Out of 11 crystals of space group P4/mmm, one is sought whose elastic constant C11 equals 284.00 GPa within 9.00 GPa. The elastic constant C11 is computed candidate by candidate with MACE-MPA-0 in MACE. The starting point is the mean nearest-neighbour distance of each candidate, taken from earlier calculations. The table lists them.

| candidate | mean nearest-neighbour distance (Å) |
|---|---|
| NbCu6Mo | 2.5777 |
| GaPd5P | 2.5306 |
| BaZrAl2O6 | 2.0197 |
| FePd6Pt | 2.7344 |
| In2CO | 2.3123 |
| InNiCuAg | 2.7021 |
| Cs2SnPbCl6 | 3.0665 |
| Mg5ZnSe6 | 2.7266 |
| La3TiAl2O9 | 2.0676 |
| NbCo2Rh | 2.6454 |
| HfMo3N4 | 2.1365 |

Among crystals of space group P4/mmm, a larger mean nearest-neighbour distance mostly goes with a smaller value of the elastic constant C11, according to earlier results. The search uses this relation.

The first candidate is In2CO. Its elastic constant C11 comes out as 184.05 GPa.

The result is below the target. Moving to a smaller mean nearest-neighbour distance leads to BaZrAl2O6, whose mean nearest-neighbour distance is 2.0197 Å. The calculation gives 286.40 GPa.

With this result the sought crystal is found. The search is complete.